The question for SiGe3 (P-4m2) is at which strain along [001] under uniaxial stress its mean nearest-neighbour distance reaches 2.4589 Å, within 0.0009 Å. I am answering it with rev-vdW-DF2 calculations in CP2K. Runs are possible only at -1, 0, +1 and +2 %, so the answer has to come from these settings.

My first calculation was at -1 %. The result is 2.4487 Å.

The value so far was too low. Since stretching a crystal usually moves its atoms apart, I moved to +1 %, on the side this points to, and obtained 2.4562 Å.

A straight line through the last two runs reaches the target at about +1.7 %. The nearest available setting is +2 %, which gives 2.4605 Å.

The search stops here without success. Between the neighbouring settings +1 % and +2 %, the result passes the target of 2.4589 Å, but neither of them comes within the tolerance. Of the two, +2 % is closer, giving 2.4605 Å. Linear interpolation between their results puts the target at about +1.6 %.